This search aimed to find the biaxial strain in the (110) plane that brings the mean nearest-neighbour distance of GaInSb2 (P-4m2) to 2.692 Å, within 0.002 Å. All runs used PET-MAD-S 1.6 in UPET. The possible settings were -4.5, -3, -1.5 and 0 %, and runs were restricted to these.

At −4.5 %, the first calculation gave 2.679 Å. Because stretching a crystal usually moves its atoms apart and the last result was too low, the next setting followed directly: −3 %. Its run gave 2.691 Å. The run at −3 % gave 2.691 Å, which met the target of 2.692 Å. The search took two runs.